To find a crystal among 14 crystals that contain caesium with a Young's modulus of 199.9 GPa, within 8.0 GPa, the candidates were calculated one by one with PET-OMat-S, using UPET.

Earlier calculations had provided the volume per atom for every candidate. These values are given in the following table.

```
candidate     structure  volume per atom (Å³)
CsNaAu2          P4/mmm                 31.11
CsRbLa2Si8           C2                 24.31
CsRbCa2Cl6       P4/mmm                 32.32
CsKAu2           P4/mmm                 36.59
Cs2CdPbBr6       P4/mmm                 39.26
CsYV2O6          P4/mmm                 12.29
CsYSn2O6         P4/mmm                 14.05
CsKBa4As2Br4       Imm2                 41.22
CsK3Ag2Bi2           Pm                 39.75
CsGeI2Cl           Pmmm                 39.26
Cs2Rb2Au7Sn2        R3m                 32.44
CsSnIBrCl          Pmmm                 42.15
CsRbAu2          P4/mmm                 39.28
Cs2Li2Br3Cl        P4mm                 33.59
```

Among crystals that contain caesium, earlier results had shown that a larger volume per atom was mostly accompanied by a lower Young's modulus. I used this to choose the next candidate.

The calculation for CsRbCa2Cl6, the first candidate, gave 32.7 GPa.

The result was too low. A candidate with a smaller volume per atom was therefore chosen, CsYV2O6 at 12.29 Å³, and it gave 203.2 GPa.

This was the crystal that had been sought, and the search ended there.